### Target formation energy: candidates from crystals that contain tantalum

This search goes through 15 crystals that contain tantalum one at a time, calculating the formation energy with PBEsol in GPAW, until one reaches -0.58 eV/atom within 0.08 eV/atom.

For each candidate, the mean nearest-neighbour distance from previous calculations is listed below.

| candidate | structure | mean nearest-neighbour distance (Å) |
|---|---|---|
| TaVN2 | Imm2 | 2.13 |
| TiTaAl4Ni2 | Pmm2 | 2.55 |
| TaInO4 | Cmc2_1 | 1.96 |
| ZrTaCu2 | P4mm | 2.69 |
| Cs4NaTa2AgS8 | F222 | 2.64 |
| Ti2TaPtSi4 | Pmmm | 2.54 |
| Ta3Al3N8 | Pm | 1.90 |
| Zr2HfTaSi4 | Pmm2 | 2.67 |
| TaCdO3 | cubic perovskite | 2.16 |
| Ta2Si3Ge | Amm2 | 2.69 |
| Li3TaTe2Se2 | F-43m | 2.54 |
| Ti7TaC4 | R3m | 2.09 |
| TaSnS2 | P6_3/mmc | 2.54 |
| Ta2AlGa | Pmmm | 2.80 |
| MgTiTa2O8 | P2 | 1.93 |

For crystals that contain tantalum, earlier data show a higher formation energy mostly accompanying a larger mean nearest-neighbour distance. That trend informs which candidate comes next.

A first run on TaInO4 returns a formation energy of -2.27 eV/atom.

Too low. Moving to a larger mean nearest-neighbour distance, we try Cs4NaTa2AgS8 (2.64 Å), which gives -1.15 eV/atom.

Below target, hence a candidate with a larger mean nearest-neighbour distance: Ta2AlGa, with 2.80 Å, giving -0.18 eV/atom.

As the result is above the target, the next candidate should have a smaller mean nearest-neighbour distance. ZrTaCu2, at 2.69 Å, comes out at 0.05 eV/atom.

The result for ZrTaCu2 moved away from the target, against the rule of thumb, so mean nearest-neighbour distance is not all that counts. The search goes on. As the result is above the target, the next candidate should have a smaller mean nearest-neighbour distance. Zr2HfTaSi4, at 2.67 Å, comes out at -0.52 eV/atom.

This crystal is the one sought, and the search ends.